To find a crystal among 14 films with (001) faces that contain iron whose density of states near the Fermi level is 1.22 states/eV per atom, within 0.03 states/eV per atom, we run PBEsol calculations in VASP 6.6.1 for one candidate at a time. The table below lists the mean nearest-neighbour distance of each candidate, taken from earlier calculations.

```
candidate       crystal structure                     film  mean nearest-neighbour distance (Å)
MgFe2O3(001)                    –  13 Å, Fe at the surface                               2.0835
FeB(001)                     Cmcm                    8.9 Å                               1.9354
Fe3NiPd(001)                    –  13 Å, Pd at the surface                               2.4528
Fe3Ni2(001)                  Immm                    6.6 Å                               2.3986
Fe(001)                       bcc                   12.5 Å                               2.4034
Fe4B3(001)                   C2/c                    3.7 Å                               1.9049
FeCoRu(001)                     –  12 Å, Ru at the surface                               2.4089
Al2Fe5B3(001)                   –   7 Å, Al at the surface                               2.0228
Fe2C(001)                    Pnnm                    7.0 Å                               1.8693
MnFe2(001)                   Fmmm                    5.9 Å                               2.3703
Fe2Co4Pd3(001)                  –  12 Å, Fe at the surface                               2.4797
Fe3NiB4(001)                    –   8 Å, Ni at the surface                               1.8993
FeNi(001)                    C2/m                   12.8 Å                               2.3931
FeCo3(001)                   C2/c                    4.0 Å                               2.3756
```

Since earlier results for films with (001) faces that contain iron show that a larger mean nearest-neighbour distance mostly goes with a higher density of states near the Fermi level, this trend serves as a guide in the search.

1. The search opens with Al2Fe5B3(001), whose density of states near the Fermi level is 0.67 states/eV per atom.
2. The value lies below the target, so the next candidate should have a larger mean nearest-neighbour distance. We choose Fe2Co4Pd3(001) (2.4797 Å) and obtain 1.24 states/eV per atom.

Fe2Co4Pd3(001) meets the target with 1.24 states/eV per atom, after two runs in total.